At which share of Ga replaced by Al does the mean nearest-neighbour distance of GaAs (zinc blende) reach 2.4888 Å, within 0.0004 Å? We answer this with calculations using PBE in Quantum ESPRESSO. We can only run the calculations at the following settings: 0, 25, 50, 75 and 100 %. Values in between are not available.

Our first run is at 75 %. It gives 2.4812 Å.

This value is below the target. With only one run, we cannot yet tell which direction helps, so we try 25 % next and get 2.4830 Å.

The value moved towards the target but did not reach it, so we continue to 0 % and get 2.4890 Å.

Good, that lies within the tolerance of the target value. The search ends here.

For an overview, the following table collects all the runs in the order they were carried out.

| share replaced (%) | mean nearest-neighbour distance (Å) |
|---|---|
| 75 | 2.4812 |
| 25 | 2.4830 |
| 0 | 2.4890 |